**Tuning the lattice parameter a of NbSbP2Cl2 (P-6m2) through the pressure**

The lattice parameter a of NbSbP2Cl2 (P-6m2) should come to 3.6900 Å, within 0.0020 Å. I searched for the pressure that does this, using PBE+D3(BJ) in VASP 6.6.1. The calculations can only be done at 0, 0.5, 1 and 2 GPa, so those are the values to pick from.

At 0 GPa, the result was 3.7006 Å. The value so far is too high. We know that pressure usually shortens the lattice parameters. So I tried 1 GPa next. It gives 3.6778 Å. A straight line through the last two runs reaches the target at about 0.46 GPa. The nearest available setting is 0.5 GPa. It gave 3.6890 Å. So 0.5 GPa does it, with 3.6890 Å. In total I needed three runs.